Task: among 10 crystals with the zinc-blende structure, find one whose mean nearest-neighbour distance is 2.072 Å, within 0.030 Å. Candidates are computed one after another. We use SevenNet-l3i5 in SevenNet. Below, each candidate appears with its known mean atomic mass.

| candidate | mean atomic mass (u) |
|---|---|
| CdO | 64 |
| HgSe | 140 |
| MgTe | 76 |
| InBi | 162 |
| GaN | 42 |
| MnSe | 67 |
| HfN | 96 |
| GePb | 140 |
| PdSe | 93 |
| BAs | 43 |

Among crystals with the zinc-blende structure, a higher mean atomic mass mostly goes with a larger mean nearest-neighbour distance. Earlier results show this. We use it to pick the next candidate.

1. We start with MnSe. The result is 2.573 Å.
2. The value is too high. We choose GaN, whose mean atomic mass is lower, at 42 u. It returns 1.970 Å.
3. A linear estimate asks for a mean atomic mass of about 46 u. Of the remaining crystals, BAs is nearest, with 43 u. This gives 2.087 Å.

This matches the target of 2.072 Å. The crystal sought is found after three runs.